**Which of the crystals of space group Cm that contain phosphorus has the band gap we need**

This search covers 10 crystals of space group Cm that contain phosphorus and looks for a band gap of 0.62 eV within 0.04 eV, using PBE as implemented in the unnamed plane-wave code for one candidate after another.

For every candidate we already know the mean atomic mass. It is listed below.

```
candidate	mean atomic mass (u)
In4SbAs2P	95
Al6AsP5	33
AlGa3AsPN2	46
Ca2Be4As3P	37
AlGa4Sb3P2	73
GaInP2	62
Y2TaPO8	43
AlGa3B2P6	37
Al6Sb3As2P	59
GaIn2Sb2P	96
```

Earlier results tell us that for crystals of space group Cm that contain phosphorus, the band gap is mostly smaller when the mean atomic mass is higher. That guides the choice here.

The first candidate is AlGa3AsPN2. Its band gap comes out as 0.00 eV. The result is below the target. We move to a lower mean atomic mass and pick Al6AsP5 (33 u), which gives 0.62 eV. Al6AsP5 meets the target with 0.62 eV, after two runs.